For 10 crystals of three elements, LDA calculations in SIESTA determine the maximum zone-centre phonon frequency without LO shift one crystal at a time until one matches 356.33 cm⁻¹ within 20.00 cm⁻¹. Each candidate already has a volume per atom from earlier calculations. The table collects these values.

\begin{tabular}{lrr}
\hline
candidate & structure & volume per atom (Å³) \\
\hline
LiNbO3 & cubic perovskite & 11.957 \\
MgZnS2 & R-3m & 22.084 \\
TiIrSb & half-Heusler & 18.723 \\
InCuO2 & R-3m & 13.284 \\
GePbC2 & P-6m2 & 17.351 \\
AlSiSe & R-3m & 23.020 \\
ScGaSb2 & P3m1 & 31.135 \\
AgPbB & P6\_3/mmc & 18.364 \\
SrCu2O3 & Cmmm & 12.551 \\
GaInSe2 & R3m & 25.976 \\
\hline
\end{tabular}

For crystals of three elements, earlier results link a larger volume per atom to a lower maximum zone-centre phonon frequency without LO shift in most cases, and the choice of the next candidate follows this trend.

1. The first candidate is AgPbB, with a maximum zone-centre phonon frequency without LO shift of 516.84 cm⁻¹.
2. Since the value is too high, we move to a larger volume per atom and calculate AlSiSe (23.020 Å³), which yields 506.39 cm⁻¹.
3. To bring the value down, the next candidate is GaInSe2, with a larger volume per atom of 25.976 Å³. It gives 274.04 cm⁻¹.

The results so far and the search rule suggest that the wanted crystal should have a volume per atom between 23.020 Å³ and 25.976 Å³. No untried candidate falls in this range, so the search stops here. Across three runs, the closest value is 274.04 cm⁻¹, for GaInSe2.